This section searches for the biaxial strain in the (001) plane that brings the in-plane stress of GeO2 (rutile) to -3.63 GPa, within 0.30 GPa. All runs use PBE+D3(BJ)-ATM in the unnamed code. Our runs are limited to the settings -1, -0.5, +0.5 and +1 %.

The search starts at -0.5 %, where the result is -1.73 GPa.

The current value is too high, and more stretching needs more tensile stress. The next setting is therefore -1 %. It returns -3.57 GPa.

This lies within the tolerance of the target, so the search ends after two runs.